Aim of this experiment: find, among 10 crystals that contain indium, one with a formation energy of -0.542 eV/atom (tolerance 0.080 eV/atom). Method: LDA in VASP, one candidate after the other. For each candidate, the mean nearest-neighbour distance is known from previous calculations, as listed here.

| candidate | structure | mean nearest-neighbour distance (Å) |
|---|---|---|
| Al3In3Sb5P | Cm | 2.5711 |
| AlIn3Sb4 | Cm | 2.7242 |
| Y6GaInN8 | C2/m | 2.3345 |
| Ga2InBSb4 | P3m1 | 2.5132 |
| GaInO3 | P6_3/mmc | 1.9739 |
| AlGa2InSb4 | Ima2 | 2.6570 |
| Al2In2AsP3 | Pmm2 | 2.4185 |
| In2TeS | Amm2 | 2.7279 |
| AlIn2Sb3 | I-4m2 | 2.7287 |
| VInPb2O6 | Amm2 | 1.9488 |

Previous results for crystals that contain indium suggest a rule we can use here: a larger mean nearest-neighbour distance mostly comes with a higher formation energy. We pick candidates accordingly.

1. The first candidate is AlIn3Sb4. Its formation energy comes out as -0.083 eV/atom.
2. Since we are above the target, we move to a smaller mean nearest-neighbour distance. Al3In3Sb5P, at 2.5711 Å, gives -0.137 eV/atom.
3. Too high. The next candidate should have a smaller mean nearest-neighbour distance, so we take Al2In2AsP3, whose mean nearest-neighbour distance is 2.4185 Å. Result: -0.379 eV/atom.
4. Joining the two latest results by a straight line, we expect the target near a mean nearest-neighbour distance of 2.3157 Å. We take Y6GaInN8, whose mean nearest-neighbour distance of 2.3345 Å is nearest, and obtain -1.586 eV/atom.

The search ran for four runs and did not find the wanted crystal. Both the rule that steered it and the results so far call for a mean nearest-neighbour distance between 2.3345 Å and 2.4185 Å. The list of untried candidates contains no crystal with a mean nearest-neighbour distance in that range. The closest result was that of Al2In2AsP3, -0.379 eV/atom.